## Searching crystals that contain scandium for a target bulk modulus

We search 12 crystals that contain scandium for one with a bulk modulus of 147.8 GPa, within 4.0 GPa, computing candidates one by one with HSE06 in the unnamed plane-wave code. Known values of the formation energy, taken from earlier calculations, are given for all candidates in the table.

| candidate | structure | formation energy (eV/atom) |
|---|---|---|
| ScWO4 | Cmmm | -2.67 |
| YScO3 | Pmn2_1 | -3.56 |
| Mg2Sc6O | Fm-3m | -0.67 |
| YScCO | P6_3mc | -1.96 |
| La3ScO | Pm-3m | -1.15 |
| Sc3ZnO | Pm-3m | -1.45 |
| MgScCu2 | Heusler | -0.21 |
| ScSiO | R-3m | -2.18 |
| ScZnAu6 | P4/mmm | -0.33 |
| ScAgO2 | R-3m | -2.40 |
| Y3ScO | Pm-3m | -1.12 |
| CuScO2 | R-3m | -2.55 |

The choice is guided by earlier results for crystals that contain scandium: where the formation energy is higher, the bulk modulus is mostly lower.

We start with YScCO, which gives 142.9 GPa.

Below target, so we choose a lower formation energy. ScSiO (-2.18 eV/atom) gives 124.1 GPa.

This run on ScSiO went the wrong way, showing that formation energy is not the only factor. We continue the search. With the result too low, we turn to ScWO4, which has a lower formation energy (-2.67 eV/atom). Result: 227.3 GPa.

A linear estimate based on the last two results gives a formation energy of about -2.29 eV/atom. Of the remaining crystals, ScAgO2 is closest at -2.40 eV/atom, and its result is 133.2 GPa.

A straight line through the last two results puts the target at a formation energy of about -2.44 eV/atom. Of the candidates left, CuScO2 comes nearest with -2.55 eV/atom, and it gives 146.7 GPa.

That matches the target of 147.8 GPa, and the search among crystals stops here.